### Adjusting biaxial strain in the (110) plane to set the band gap of GaN (zinc blende)

The question was at which biaxial strain in the (110) plane the band gap of GaN (zinc blende) reached 2.83 eV, within 0.03 eV. It was answered with HSE06 calculations in VASP 6.6.1. Before these calculations, all structures had been relaxed with r2SCAN. Runs were available for -1.2, 0, +1.2 and +2.4 %, and only for these.

At 0 %, the starting point, the result was 3.04 eV. Since the result was too high and a single run gave no direction, a second run followed at +1.2 %. The result was 2.83 eV. The search ended here, since the result was within the tolerance.